Search among films with (11-20) faces for a target work function

This section looks for a work function of 5.1 eV among 13 films with (11-20) faces, with a tolerance of 0.1 eV. Calculations use r2SCAN in GPAW and are done one by one.

The table below lists the mean nearest-neighbour distance of each candidate from earlier calculations.

```
candidate          crystal structure    film  mean nearest-neighbour distance (Å)
SnPb2Te2Se(11-20)              P-3m1   6.6 Å                               3.0349
SiGe2C(11-20)                   P3m1   5.3 Å                               2.0567
Zr(11-20)                        hcp   4.8 Å                               3.0184
TaNbC(11-20)                    P3m1   6.2 Å                               2.1056
Si3C(11-20)                     P3m1  10.1 Å                               1.9943
AlGeP(11-20)                    P3m1   5.9 Å                               2.3538
Al4CuRu(11-20)                  R-3m   6.1 Å                               2.4603
Ge5C(11-20)                     P3m1   5.7 Å                               2.2014
NbP(11-20)                   WC type   6.6 Å                               2.4742
BaSi2(11-20)               CdI2 type  10.1 Å                               2.7431
HfSe(11-20)                  WC type   3.5 Å                               2.7140
AlB2(11-20)                   P6/mmm   9.0 Å                               1.9120
SrGe2(11-20)               CdI2 type   8.4 Å                               2.7739
```

For films with (11-20) faces, a larger mean nearest-neighbour distance mostly goes with a smaller work function. The choice of candidate follows this. A first calculation on Zr(11-20) gives 3.2 eV. To bring the value up, a crystal with a smaller mean nearest-neighbour distance is chosen. This is SiGe2C(11-20) (2.0567 Å), which gives 5.2 eV. That is within the tolerance, so this crystal is the one sought. The search took two runs.